The task was to find, by calculation with r2SCAN in VASP 6.6.1, the pressure at which AlGa3As2P2 (Cm) has a lattice parameter b of 3.925 Å within 0.003 Å. I should say that runs are possible at 0, 1, 2 and 3 GPa and at nothing in between.

I started at 2 GPa, which gave 3.903 Å.

Up to now the value is too low. It is known that pressure usually shortens the lattice parameters. Following that, the search moves on to 1 GPa, where the result is 3.918 Å.

Since the last step helped but didn't go far enough, I continued to 0 GPa. The result was 3.934 Å.

The search ends without a setting that meets the tolerance. The target of 3.925 Å falls between the results for 0 GPa and 1 GPa, which are neighbours among the available settings, yet neither is close enough. The nearer one is 1 GPa, with 3.918 Å, and a straight line between the two results reaches the target at about 0.6 GPa.